The aim here is to find the strain along [001] under uniaxial stress at which TiO2 (I4_1/amd) has a volume per atom of 11.418 Å³, give or take 0.006 Å³. Each run uses r2SCAN in VASP 6.6.1. The available settings are limited to -2.25, -1.5, -0.75 and 0 %.

At 0 %, the first result is 11.459 Å³.

−0.75 % comes next, because the value is too high and stretching a crystal usually gives it more volume. This run gives 11.421 Å³.

This result is within tolerance, and the search is done.